Calculations with r2SCAN+D3(BJ), run in VASP, are made one candidate at a time to find which of 8 crystals of space group C2/m reaches an effective hole mass of 0.9 mₑ, within 0.1 mₑ.

The minimum direct gap of each candidate is known from earlier calculations and is listed below.

```
candidate    minimum direct gap (eV)
BiBr                            0.97
As2Te3                          0.65
Bi4Sb2Te9                       0.59
Zn3Bi2S2Cl8                     3.19
Sb6Te7Se2                       0.34
In2TeSe                         0.98
WMoSe4                          1.45
Zr2PtSnS8                       1.23
```

Earlier results indicate that, for crystals of space group C2/m, the effective hole mass is mostly larger where the minimum direct gap is larger. The choice of candidates follows this pattern.

1. Calculating As2Te3 first gives an effective hole mass of 0.1 mₑ.
2. Too low. A larger minimum direct gap should help, so WMoSe4 (1.45 eV) comes next and yields 0.9 mₑ.

With this result, the search has found its crystal after two runs.